We want the pressure at which ZnS (zinc blende) has a lattice parameter a of 5.172 Å. A tolerance of 0.009 Å is allowed. The runs use PET-OMAD-S in UPET. Only 0, 2.5, 5, 7.5 and 10 GPa can be used as settings.

The first run is at 0 GPa. It gives 5.358 Å. So far the value is too high. Physics helps here: pressure usually shortens the lattice parameters. The next run therefore uses 2.5 GPa and gives 5.303 Å. The linear estimate from the last two runs is about 8.5 GPa. We take 7.5 GPa, the closest available setting. The result is 5.213 Å. The last two runs define a straight line. It meets the target at roughly 9.8 GPa. At 10 GPa, the nearest setting, we get 5.175 Å. Close enough. The search stops after four runs.